**Formation energy across crystals of space group Amm2 and choice of a crystal with the wanted value**

The aim is to identify, among 13 crystals of space group Amm2, one with a formation energy of -0.57 eV/atom (within 0.10 eV/atom), calculating candidates one after another with r2SCAN in VASP. Earlier calculations provide the mean nearest-neighbour distance of each candidate, as given in the table below.

```
candidate   mean nearest-neighbour distance (Å)
HfPN3                                     1.723
Li8TiSnO8                                 1.903
Y3Mg3Ag2Au                                2.883
YNiC2                                     1.825
Al3InN4                                   1.917
GeSn                                      2.730
Ga3AlAs4                                  2.453
Ga4Ag3                                    2.737
CdSnSb2                                   2.805
Ti3VW2N6                                  2.108
TiAl4W                                    2.674
HfTiPb2O6                                 2.038
TaTlF8                                    1.993
```

Earlier results for crystals of space group Amm2 show that those with a larger mean nearest-neighbour distance mostly have a higher formation energy. This trend guided the choice of candidates.

The first candidate is TiAl4W, with a calculated formation energy of -0.24 eV/atom. The value lies above the target. The search therefore moves to Ga3AlAs4, whose mean nearest-neighbour distance of 2.453 Å is smaller, and obtains -0.50 eV/atom. The search thus ends with this crystal, which meets the target within the tolerance.